To find a crystal with a minimum direct gap of 2.33 eV (within 0.10 eV) among 10 crystals that contain indium, I ran r2SCAN calculations in VASP, one candidate after another.

The mean atomic mass of each candidate, which was already available, is shown in the table that follows.

| candidate | mean atomic mass (u) |
|---|---|
| Al3InAs4 (P-43m) | 61.9 |
| AlIn2N3 (P3m1) | 49.8 |
| In2AsP (Pm) | 83.9 |
| GaInN2 (Pmn2_1) | 53.1 |
| Y3Sc2InN6 (P2/m) | 46.3 |
| Sc2InN3 (I-4m2) | 41.1 |
| Al2GaInO6 (R3) | 33.5 |
| Al3InAs4 (I-42m) | 61.9 |
| GaIn3P4 (Amm2) | 67.3 |
| Al5InN6 (P31m) | 27.8 |

Earlier results for crystals that contain indium show that those with a higher mean atomic mass mostly have a smaller minimum direct gap, and I used that to guide the choice.

The first candidate was In2AsP, with a minimum direct gap of 0.52 eV. That is too low, so the next candidate had a lower mean atomic mass: Al3InAs4 (P-43m), at 61.9 u. It gave 1.89 eV. A straight line through the last two results puts the target at a mean atomic mass of about 54.8 u. Of those left, GaInN2 comes nearest with 53.1 u, and it gave 0.65 eV. GaInN2 went the wrong way, contrary to the rule of thumb, which shows that the mean atomic mass is not the whole story. Since the result is below the target, I picked Al5InN6, whose mean atomic mass is lower, at 27.8 u. It came out at 3.64 eV. Drawing a straight line through the two latest results gives about 38.9 u for the mean atomic mass. Sc2InN3, at 41.1 u, is the nearest of the remaining crystals, and its result was 2.27 eV. This crystal fits the target, so no further candidates needed checking.